Which strain along [001] under uniaxial stress brings the density of CoPt3 (Cu3Au type) to 19.068 g/cm³, within 0.005 g/cm³? Calculations with PBEsol, done in VASP, settle this. The choice of setting is limited to -1, -0.5, 0, +0.5 and +1 %.

The search starts at -1 %. The result is 19.116 g/cm³. The value so far is too high. Since stretching a crystal usually lowers its density, the next setting is -0.5 %. It gives 19.092 g/cm³. A straight line through the last two runs reaches the target at about 0.00 %. The nearest available setting is 0 %. It gives 19.067 g/cm³. This matches 19.068 g/cm³ within the tolerance. The search stops after three runs.